At which share of Cu replaced by Ag does the maximum zone-centre vibration frequency of CuCl (zinc blende) reach 187.1 cm⁻¹? A deviation of 2.0 cm⁻¹ is allowed. The runs use PBE in VASP. The settings at which a calculation may be performed are restricted to 0, 25, 50, 75 and 100 %.

At 25 %, the first run yields 219.7 cm⁻¹. This is too high. One run does not show which way to go. So the second run is at 75 %. It gives 214.7 cm⁻¹.

The result came closer to the target. The next run moves further, to 100 %. It yields 186.9 cm⁻¹. The target is 187.1 cm⁻¹, and this is within the tolerance. We stop here. The runs can be interpolated. They place the exact value of 187.1 cm⁻¹ near 99.8 %.